Among 11 crystals of space group P4/mmm, we look for a Young's modulus of 92 GPa, with a tolerance of 10 GPa. The Young's modulus is calculated with r2SCAN in the unnamed code, one crystal after another. From earlier calculations, the candidates have the following mean nearest-neighbour distances.

<table>
<tr><th>candidate</th><th>mean nearest-neighbour distance (Å)</th></tr>
<tr><td>ScHfN2</td><td>2.249</td></tr>
<tr><td>TaCrC2</td><td>2.165</td></tr>
<tr><td>TiIr2W</td><td>2.736</td></tr>
<tr><td>MgZr2IN3</td><td>2.297</td></tr>
<tr><td>HfTiAsC</td><td>2.402</td></tr>
<tr><td>TaWSi2Ge2</td><td>2.644</td></tr>
<tr><td>KNaTa2O6</td><td>2.141</td></tr>
<tr><td>AuPt</td><td>2.827</td></tr>
<tr><td>NiCu</td><td>2.469</td></tr>
<tr><td>Hf2TaNbC4</td><td>2.254</td></tr>
<tr><td>ScAl2InN4</td><td>2.146</td></tr>
</table>

For crystals of space group P4/mmm, earlier results suggest that as the mean nearest-neighbour distance rises, the Young's modulus tends to fall. That helps in choosing which candidate to try.

We start with NiCu, which gives 187 GPa. We need a lower value, so we choose TaWSi2Ge2 with its larger mean nearest-neighbour distance of 2.644 Å. It gives 378 GPa. The rule of thumb fails for TaWSi2Ge2, whose result lies further from the target. So the mean nearest-neighbour distance is only part of the story, and we go on. We need a lower value, so we choose AuPt with its larger mean nearest-neighbour distance of 2.827 Å. It gives 94 GPa. So this is the crystal that matches the target of 92 GPa, and the search ends.